We seek the pressure at which the lattice parameter a of CaHfAl2O6 (Imm2) comes to 5.15 Å, within 0.01 Å. Each run is a calculation with PBE in VASP. Calculations can be run only at the settings 0, 4, 8 and 12 GPa.

The first run, at 0 GPa, gives 5.27 Å.

At this stage the value is too high. Because pressure usually shortens the lattice parameters, the search moves to 8 GPa. The result is 5.19 Å.

A straight line through the last two runs reaches the target at about 12.0 GPa. The nearest available setting is 12 GPa, and it gives 5.15 Å.

This meets the target of 5.15 Å within the tolerance. The search stops after three runs.

All of these runs are collected in the following table. They appear in the order in which they were carried out.

| pressure (GPa) | a (Å) |
|---|---|
| 0 | 5.27 |
| 8 | 5.19 |
| 12 | 5.15 |